Locating a chosen band gap among crystals that contain lanthanum

This section searches 15 crystals that contain lanthanum for a crystal with a band gap of 4.166 eV, to within 0.200 eV. Each candidate in turn is calculated in VASP 6.6.1 with HSE06.

Earlier calculations give the mean nearest-neighbour distance of each candidate, as listed in the following table.

```
candidate  structure  mean nearest-neighbour distance (Å)
LaAlAu2O4       C2/m                                1.997
LiLaO2      P6_3/mmc                                1.942
LaY2Sc3O9         Cm                                2.134
Li2LaAlO4       C2/m                                1.895
LaLuS3          Pnma                                2.691
LaVO4       I4_1/amd                                1.832
LaLu3Y2O9         Cm                                2.234
LaYSi2O7        C2/c                                1.750
LaCuO2      P6_3/mmc                                1.971
LaN        rock salt                                2.642
LaAuSe2         Pnnm                                2.589
LaAgO2      P6_3/mmc                                2.142
LaYSi2O7          C2                                1.752
LaMgNO        P4/mmm                                2.329
LaScO3          R-3c                                2.144
```

Within crystals that contain lanthanum, earlier results show the band gap mostly falling as the mean nearest-neighbour distance rises, so that a larger mean nearest-neighbour distance points to a smaller band gap. This guides the selection.

Calculated first, LaMgNO has a band gap of 1.212 eV. Since the value falls short of the target, the search moves to LaVO4, whose mean nearest-neighbour distance of 1.832 Å is smaller. Its result is 4.651 eV. Fitting a straight line to the last two results gives about 1.902 Å as the mean nearest-neighbour distance for the target. With 1.895 Å, Li2LaAlO4 is the nearest candidate left, and it comes out at 4.241 eV. The search ends here. For Li2LaAlO4 the value is 4.241 eV, close enough to 4.166 eV, and three runs were made in all.